This search looked for the pressure that brought the volume per atom of BaCaHf2O6 (P4/mmm) to 14.113 Å³, within 0.030 Å³, using PBE calculations in SIESTA. The settings open to the runs were limited to 0, 3, 6 and 9 GPa.

At 0 GPa, the first result was 14.365 Å³. The value so far was too high. Since pressure lowers the volume per atom, the next run used 3 GPa, which gave 14.114 Å³. That value was close enough to 14.113 Å³, and the search stopped there, having taken two runs.